# Identification of a crystal with a specified elastic constant C12 among crystals of space group R-3m

PBE calculations in SIESTA 5.4.2 are used to identify, among 11 crystals of space group R-3m, a crystal whose elastic constant C12 equals 124.6 GPa within 4.0 GPa. One candidate is calculated at a time. The following table lists the candidates together with their volume per atom, taken from earlier calculations.

```
candidate	volume per atom (Å³)
BaSnS2	29.650
ZnGeN2	9.967
Sc2Al2InN5	10.701
BaHgSe2	45.328
YInN2	14.012
LaOF	16.185
LiScF4	11.385
NiW	13.874
NiO	9.221
MgGeN2	9.980
NaInSe2	25.243
```

Among crystals of space group R-3m, a lower elastic constant C12 has mostly been found together with a larger volume per atom in earlier work. The selection is guided accordingly.

For YInN2, chosen as the starting candidate, the elastic constant C12 is found to be 95.2 GPa.

The value falls short of the target, so a candidate with a smaller volume per atom is chosen. For MgGeN2 (9.980 Å³), 97.6 GPa is obtained.

As the result is too low, NiO is calculated next, its volume per atom of 9.221 Å³ being smaller. It yields 126.2 GPa.

This result is within the tolerance, so this crystal was identified as the one sought.